The aim is to find the pressure that gives NiCuAgSn (R3m) a volume per atom of 14.58 Å³, to within 0.09 Å³. We run calculations with r2SCAN in the unnamed code to find it. Only the following settings are possible for the runs: 0, 5, 10 and 20 GPa.

The first result, at 0 GPa, is 15.17 Å³.

It is known that pressure lowers the volume per atom. The current value is too high, so the next setting was 5 GPa. This run gave 14.60 Å³.

This is within the tolerance, and the search is finished.